Which of 15 crystals of three elements has a volume per atom of 33.2 Å³, within 0.9 Å³? The volume per atom is calculated for one candidate at a time with r2SCAN+D3(BJ) in VASP.

The following table gives the mean atomic mass, which is known for all candidates.

| candidate | mean atomic mass (u) |
|---|---|
| Sb2Te2Se3 (C2/m) | 105 |
| Ga3Te2Se (C2/m) | 91 |
| AlB3P4 (Pmm2) | 23 |
| Ga2SbAs (P-4m2) | 84 |
| ReWS4 (Cm) | 83 |
| AlPTe4 (I222) | 95 |
| Al2SeS (P-6m2) | 41 |
| Sr2PbO4 (Pbam) | 64 |
| Cu2SeCl2 (Pmmm) | 55 |
| TiSnSe4 (P-3m1) | 80 |
| GeSiC2 (P6_3mc) | 31 |
| B8P3N5 (P3m1) | 16 |
| In3SbTe6 (Pm) | 123 |
| HfPtS4 (P2/m) | 84 |
| Sn3Se2S4 (C2/m) | 71 |

In crystals of three elements, as earlier results show, those with a higher mean atomic mass mostly also have a larger volume per atom. The search is directed accordingly.

1. The search begins with Ga3Te2Se. Its volume per atom is 28.9 Å³.
2. With the result below the target, we continue with Sb2Te2Se3, whose mean atomic mass is higher at 105 u. It gives 32.7 Å³.

This value agrees with the target of 33.2 Å³ within the tolerance, so this crystal is the one looked for.